**Target transverse speed of sound in crystals of four elements**

Which of 11 crystals of four elements has a transverse speed of sound of 2.95 km/s, within 0.08 km/s? We calculate the transverse speed of sound for one candidate at a time with PET-MAD-S 1.6 in UPET. Below is the mean nearest-neighbour distance for each candidate. These values come from earlier calculations.

```
candidate	mean nearest-neighbour distance (Å)
Rb2Mg2SbP (P4mm)	3.036
HfTa2NbC4 (R3m)	2.244
SiGePb2O8 (C2/m)	1.877
Ga6SbPTe4 (C2/m)	2.739
AlGaInAs3 (P3m1)	2.486
HfZn3AlGa2 (P1)	2.753
AlB5P5N (P31m)	1.841
Si3Ge5SnPb (P1)	2.463
MgCdHg2Se4 (Pmm2)	2.624
CsRbPtI6 (F-43m)	2.998
MgIn2SnAs4 (Aem2)	2.614
```

Among crystals of four elements, a larger mean nearest-neighbour distance mostly goes with a lower transverse speed of sound. Earlier results show this, and the search uses it. First we calculate MgIn2SnAs4. The transverse speed of sound is 2.15 km/s. Too low. We pick a candidate with a smaller mean nearest-neighbour distance, Si3Ge5SnPb (2.463 Å). The result is 2.68 km/s. Below the target, so we move to a smaller mean nearest-neighbour distance. HfTa2NbC4 has 2.244 Å and gives 3.54 km/s. No crystal was found. The mean nearest-neighbour distance of the wanted crystal is expected to lie between 2.244 Å and 2.463 Å, given the results and the rule that guided the search. None of the remaining candidates falls there. The nearest value came from Si3Ge5SnPb: 2.68 km/s. The search used three runs in total.